### Target minimum direct gap for WMoO6 (Pmm2): search over biaxial strain in the (001) plane

At which biaxial strain in the (001) plane does the minimum direct gap of WMoO6 (Pmm2) come to 0.93 eV, within 0.02 eV? Calculations with PBE in VASP are used to answer this. Calculations are available only at the following settings: -2.4, -1.2, 0, +1.2 and +2.4 %.

A first calculation at 0 % gives 0.71 eV.
Too low so far. The direction cannot be inferred from a single run, so the next run is at +1.2 %, with a result of 0.63 eV.
A linear estimate based on the last two runs points to about -3.3 %, and the nearest available setting, -2.4 %, yields 0.93 eV.
The deviation from the target is within the tolerance. The search therefore ends.

All runs are collected in the following table in the order of execution.

```
strain (%)  minimum direct gap (eV)
0                              0.71
1.2                            0.63
-2.4                           0.93
```